### Finding a crystal with a chosen effective hole mass among crystals of two elements

Task: among 10 crystals of two elements, find one with an effective hole mass of 0.41 mₑ, within 0.05 mₑ. I compute one candidate at a time, using LDA in FLEUR. All structures had been relaxed with PBEsol first.

I start from the minimum direct gaps calculated earlier for each candidate.

| candidate | structure | minimum direct gap (eV) |
|---|---|---|
| TiO2 | I4_1/amd | 2.375 |
| ZnO | zinc blende | 0.636 |
| GeC | R-3m | 1.732 |
| OsAs2 | Pnnm | 0.916 |
| CdS | wurtzite | 0.935 |
| AlP | wurtzite | 2.264 |
| ZrO2 | fluorite | 3.708 |
| Na3P | P6_3/mmc | 0.359 |
| AlAs | zinc blende | 1.769 |
| SiO2 | I4_1/amd | 6.759 |

Among crystals of two elements, a larger minimum direct gap has mostly gone with a larger effective hole mass in earlier results. This guides my choice. Starting with TiO2: 1.41 mₑ. Too high. Moving to a smaller minimum direct gap, the next choice is Na3P (0.359 eV), which yields 0.19 mₑ. A straight line through the last two results puts the target at a minimum direct gap of about 0.723 eV. Of those left, ZnO comes nearest, at 0.636 eV. It gives 0.40 mₑ. This crystal fits, which ends the search.